For ZnTe (zinc blende), the biaxial strain in the (001) plane is sought at which the band gap comes to 1.17 eV, with a tolerance of 0.01 eV. Each run is a PBE+D3(BJ) calculation in CP2K. Calculations are available only at -0.8, 0, +0.8 and +1.6 %.

A first calculation at 0 % yields 1.31 eV. The value exceeds the target, but one run alone does not reveal the direction to go. A second run at −0.8 % gives 1.33 eV. This moved away from the target. The search therefore turns to the other side, at +0.8 %, which gives 1.24 eV. A straight line through the previous two results crosses the target at about +2.04 %. Taking the nearest available setting, +1.6 %, yields 1.16 eV. This satisfies the tolerance around the target 1.17 eV, and the search concludes after four runs.

The following table summarises every run discussed above, listed in the order of execution.

```
strain (%)  band gap (eV)
0                    1.31
−0.8                 1.33
0.8                  1.24
1.6                  1.16
```